# Locating a target band gap among crystals of space group Pm that contain tellurium

The task is to pick, from 13 crystals of space group Pm that contain tellurium, a crystal with a band gap of 1.604 eV within 0.060 eV. We calculate the band gap with r2SCAN+D3(BJ) in the unnamed plane-wave code, one candidate at a time.

Earlier calculations give the volume per atom for every candidate, as listed in the following table.

| candidate | volume per atom (Å³) |
|---|---|
| Al2Bi2Te3S3 | 26.75 |
| Zn3CdTe4 | 29.61 |
| Bi4Te2SeS3 | 29.39 |
| W2Mo2Te5Se3 | 24.00 |
| Mg3CdTe4 | 33.56 |
| VMo3Te8 | 24.90 |
| BiSb3Te6 | 33.36 |
| Ti4Te3Se5 | 24.44 |
| VW3Te4S4 | 22.03 |
| Y2Bi2Te3S3 | 30.13 |
| Ga4Te3Se | 29.04 |
| Bi3SbTe6 | 34.46 |
| In2Bi2Te3S3 | 28.91 |

The choice is guided by a trend seen in earlier results for crystals of space group Pm that contain tellurium: a larger volume per atom mostly comes with a larger band gap.

For Bi4Te2SeS3, the first candidate, the result is 1.286 eV. The value lies below the target, so the next candidate should have a larger volume per atom. We choose Zn3CdTe4 (29.61 Å³) and obtain 1.566 eV. It matches the target of 1.604 eV, and the search stops with this crystal.